For Zr2TeSeS2 (single layer), the aim is a mean nearest-neighbour distance of 2.6795 Å, within 0.0050 Å. The question is what biaxial strain in its plane gets there, and PET-MAD-S 1.6 calculations in UPET answer it. Here the choice is restricted: a run can be set up at 0, +1.5, +3 and +6 %, but nowhere else.

At +1.5 %, the starting point, the result is 2.6548 Å. The result so far is too low, and physics points the way: stretching a crystal usually moves its atoms apart. Moving accordingly to +6 % gives 2.6919 Å. The runs at +1.5 % and +6 % enclose the target, so the search moves to +3 %, between them, where the value is 2.6673 Å. Neither +3 % nor +6 % lands within the tolerance, although these neighbouring settings give results on either side of 2.6795 Å. The nearer one is +3 %, with 2.6673 Å. Interpolating in a straight line, the target would be reached at about +4.5 %.